Tuning the minimum direct gap of PtSnS4 (C2/m) by biaxial strain in the (100) plane

Calculations with PBE+D3(BJ) in GPAW were used to determine at which biaxial strain in the (100) plane the minimum direct gap of PtSnS4 (C2/m) came to 1.20 eV, within 0.01 eV. Runs were possible at -2, -1, 0, +1 and +2 % and at no intermediate or further settings.

The first run, at 0 %, gave 1.24 eV. The value was too high. Since one run alone did not show which way to go, a second run followed at -1 %, giving 1.27 eV.

A linear estimate from the last two runs put the target at about +1.3 %, so the next run was made at the nearest available setting, +1 %. It gave 1.20 eV. The search was therefore finished, having reached 1.20 eV within the tolerance.